# Which of the crystals with the Heusler structure has the Young's modulus we want

Finding which of the 12 crystals with the Heusler structure has a Young's modulus of 77.73 GPa, within 8.00 GPa, meant calculating the candidates one after the other, which I did with PBE in Quantum ESPRESSO 7.5.

The table below lists the volume per atom of each candidate, taken from earlier calculations.

```
candidate  volume per atom (Å³)
MgCdAg2                   18.89
Al2NiRu                   12.83
TiMnCo2                   12.45
YScCu2                    19.16
TiNbRu2                   15.34
TiBeCo2                   10.88
Sc2CuAg                   18.81
TiTaRu2                   15.33
LiIn2Pd                   18.26
ZrCu2Au                   15.61
LiIn2Ir                   17.38
Ta2OsMo                   16.40
```

For crystals with the Heusler structure, earlier results show the volume per atom and Young's modulus mostly move in opposite directions: where the volume per atom is larger, the Young's modulus is mostly lower. That guided the choice.

My first choice was Ta2OsMo, and its Young's modulus turned out to be 345.51 GPa. To bring the value down, the next candidate needed a larger volume per atom, so I took YScCu2 (19.16 Å³), which gave 82.94 GPa. This is therefore the crystal the search was meant to find, reached after two runs.